Using CP2K 2026.2 and PBE, a series of runs was performed on YSc5N6 (C2/m) to locate the share of Sc replaced by Al at which its band gap equals 2.0 eV within 0.1 eV. The geometries were taken from an earlier relaxation performed with r2SCAN. Results can be obtained at 0, 20, 60, 80 and 100 %, but not at intermediate or further settings.

The value obtained at 60 %, the starting point, is 1.0 eV.

As the value falls short of the target and the direction is not yet known, the next run is placed at 0 %. It gives 0.0 eV.

Since the last change was in the wrong direction, 80 % is tried instead and yields 1.3 eV.

Since the last change was in the correct direction but insufficient, 100 % is tried next and yields 1.9 eV.

The result is within the tolerance, so no further runs are needed. The search required four runs in total.